Screening crystals of space group P6_3/mmc for a target density

Which of 8 crystals of space group P6_3/mmc reaches a density of 5.01 g/cm³, within 0.30 g/cm³? To answer this, I computed the density of one candidate at a time with PBEsol in VASP 6.6.1.

I list below the mean atomic mass of each candidate, which is known in advance.

```
candidate  mean atomic mass (u)
Al3Sn                     49.91
LuN                       94.49
Zn3Pt2                   117.26
WN2                       70.62
Mg3Sn                     47.91
CuHg3                    166.33
ZrZn3                     71.84
Nb2MnCo3                  69.59
```

For crystals of space group P6_3/mmc, previous results indicate that the density is mostly higher when the mean atomic mass is higher. This guided my selection.

My first calculation was for Mg3Sn, giving 3.60 g/cm³.

This is too low, so I turned to a crystal with a higher mean atomic mass: Nb2MnCo3, whose mean atomic mass is 69.59 u. It gave 9.36 g/cm³.

A straight line through the last two results puts the target at a mean atomic mass of about 53.22 u. Of the remaining candidates, Al3Sn comes closest, at 49.91 u, and it gave 4.35 g/cm³.

After three runs, the search ends without a match. The results so far, together with the rule that guided the search, place the wanted crystal at a mean atomic mass between 49.91 u and 69.59 u, yet none of the untried candidates falls in that interval. The closest value I obtained was 4.35 g/cm³, for Al3Sn.